For Zr2Ir (I4/mcm), the biaxial strain in the (001) plane is sought at which the volume per atom equals 20.403 Å³ within a tolerance of 0.020 Å³. The calculations are done with r2SCAN in VASP. Calculations can be carried out only at the following settings: -0.5, 0, +0.5 and +1 %.

The search begins at −0.5 %, where the result is 20.268 Å³. With the value too low, the choice of the next setting follows from physics: stretching a crystal usually gives it more volume. The run at 0 % gives 20.397 Å³. The target is thus met within the tolerance, and the search concludes after two runs.